## Finding the pressure at which BaCaHf2O6 (I-42m) reaches a target volume per atom

At which pressure does the volume per atom of BaCaHf2O6 (I-42m) reach 13.620 Å³, within 0.020 Å³? This question is answered by calculations with PW91 in SIESTA. Calculations can be carried out only at the following settings: 0, 1.5, 3 and 4.5 GPa.

At 1.5 GPa, the calculation yields 13.857 Å³. It is known that pressure lowers the volume per atom. With the present value too high, the search therefore continues with 3 GPa, and the result is 13.730 Å³. The last two runs suggest, by a linear estimate, a setting of about 4.3 GPa. The closest one available is 4.5 GPa, and it yields 13.607 Å³. This agrees with the target of 13.620 Å³ within the tolerance, which concludes the search after three runs.